### Which pressure gives AlInAsP (Pmm2) the lattice parameter b I want

This page records a search for the pressure that brings the lattice parameter b of AlInAsP (Pmm2) to 4.1270 Å (tolerance 0.0010 Å), using PBE in VASP. The only settings available for runs are 0, 0.5, 1 and 1.5 GPa.

First run: 1 GPa, result 4.1168 Å. The result so far is too low. Since pressure usually shortens the lattice parameters, I moved to 0 GPa, which gives 4.1370 Å. Drawing a straight line through the last two results puts the target near 0.50 GPa. So next is 0.5 GPa, giving 4.1267 Å. This meets the target of 4.1270 Å within the tolerance, and I stopped after three runs.